Using r2SCAN in the unnamed code, the strain along [0001] under uniaxial stress was adjusted from run to run to bring the volume per atom of YSc2N3 (P-3m1) to 12.522 Å³, within 0.020 Å³. The available settings are limited to -2, -1, 0, +1 and +2 %.

The search begins at +2 %, which yields 12.616 Å³. It is known that stretching a crystal usually gives it more volume. As the value at this point was too high, +1 % was chosen next and returned 12.533 Å³. The result falls within the tolerance, which completes the search.